The aim was to identify which of 9 crystals that contain palladium had a longitudinal speed of sound of 4.05 km/s within 0.04 km/s. Candidates were calculated one after the other with PET-OMat-S in UPET 0.3.1.

For all candidates, the mean atomic mass was available beforehand and is listed below.

| candidate | structure | mean atomic mass (u) |
|---|---|---|
| MnFe4Pd3Pt2 | Pm | 98.77 |
| Zr4Ni3PdSn4 | P-43m | 93.52 |
| PdPtGe | I-4m2 | 124.71 |
| PdSi | CsCl type | 67.25 |
| Ni3Pd2PtRu2 | Pmm2 | 98.27 |
| CuPd3 | Cu3Au type | 95.70 |
| Mn2Ni3Pd2Pt | Pmm2 | 86.73 |
| CoPd3Ge2 | Amm2 | 87.24 |
| HgPdPtTe3 | C2/m | 147.48 |

Earlier results for crystals that contain palladium showed that those with a higher mean atomic mass mostly had a lower longitudinal speed of sound. This trend guided the choice of candidates. First, 4.56 km/s was obtained for CuPd3. The result exceeded the target, so a candidate with a higher mean atomic mass was calculated next. For PdPtGe (I-4m2), with 124.71 u, the result was 4.12 km/s. As the result was too high, HgPdPtTe3 followed, with a higher mean atomic mass of 147.48 u. It gave 2.79 km/s. The search terminated after three runs without identifying the wanted crystal. Its mean atomic mass was constrained by the results and the guiding rule to lie between 124.71 u and 147.48 u, yet the untried candidates all lay outside this range. The result closest to it was 4.12 km/s, obtained for PdPtGe (I-4m2).